The strain along [001] under uniaxial stress is varied until the density of YScIn2N4 (Pmmm) comes to 6.810 g/cm³, within 0.006 g/cm³. The runs use PBEsol in VASP. Only 0, +1, +2 and +3 % are possible as settings for the runs.

The first setting is +3 %, and it gives 6.733 g/cm³. The current result is too low, and stretching a crystal usually lowers its density. The search therefore continues with +1 %, which gives 6.807 g/cm³. This is within the tolerance. The search is complete.